For InAgSe2 (I-42d), the biaxial strain in the (001) plane is varied until the density comes within 0.007 g/cm³ of 5.500 g/cm³, with each setting calculated in UPET at the PET-OMat-S level. The available settings are limited to -2, -1, 0, +1 and +2 %, and no runs are possible at other values.

The first run is made at 0 % and gives 5.453 g/cm³. Because stretching a crystal usually lowers its density and the current value is too low, −2 % is chosen for the next run. It yields 5.516 g/cm³.

Since the results at −2 % and 0 % bracket the target, a run at −1 % is carried out next and yields 5.483 g/cm³. No setting meets the tolerance. The target of 5.500 g/cm³ lies between the results for the neighbouring settings −2 % and −1 %, but neither result is close enough. The closest is −2 %, with 5.516 g/cm³. A straight line between the two results reaches the target at about −1.5 %.

All runs described above are listed in the table below in the order in which they were carried out.

| strain (%) | density (g/cm³) |
|---|---|
| 0 | 5.453 |
| −2 | 5.516 |
| −1 | 5.483 |